Using CP2K with LDA, the workflow calculates the band gap of 13 crystals of space group I-42m one by one until it finds a value of 2.1 eV, within 0.1 eV.

Each candidate's volume per atom has been calculated before, and the table below summarizes these results.

| candidate | volume per atom (Å³) |
|---|---|
| Al4AsP3 | 20.552 |
| AlCd2AgO4 | 13.826 |
| LaAl2BiO6 | 10.531 |
| Cu2HgPbTe4 | 29.655 |
| RbLaSn2O6 | 13.072 |
| Al2GaInN4 | 11.558 |
| Cu2HgSiTe4 | 27.031 |
| Cu2HgGeTe4 | 27.649 |
| Ga4GeSb2Te | 26.688 |
| LaYSc2O6 | 12.197 |
| Cu2HgSnTe4 | 29.060 |
| NiSi3P4 | 16.831 |
| Si7Sn | 20.942 |

In earlier results for crystals of space group I-42m, crystals whose volume per atom is larger mostly have a band gap that is smaller, which serves as a guide for the selection.

Beginning with Cu2HgSnTe4, the workflow obtains a band gap of 0.0 eV.

The result falls short of the target, so the search moves to AlCd2AgO4, whose volume per atom of 13.826 Å³ is smaller. It gives 0.0 eV.

Since the result lies below the target, a crystal with a smaller volume per atom is taken next: LaAl2BiO6, at 10.531 Å³, which gives 2.3 eV.

A linear estimate based on the last two results points to a volume per atom of about 10.818 Å³, so Al2GaInN4, whose volume per atom of 11.558 Å³ is nearest among those left, is calculated next. It gives 2.1 eV.

This crystal is therefore the one the search was looking for, and the search ends after four runs.